Wanted is the share of N replaced by As at which the lattice parameter b of GaInN2 (Pmc2_1) comes to 6.50 Å, give or take 0.07 Å. The answer comes from calculations with PBEsol in the unnamed plane-wave code. The available settings are limited to 0, 25, 50, 75 and 100 %.

A first calculation at 100 % yields 7.19 Å.

At the extreme setting of the first run, the value is too high. This leaves settings on one side only. The search moves to 50 %. It gives 6.53 Å.

This lies within the tolerance. The search ends after two runs.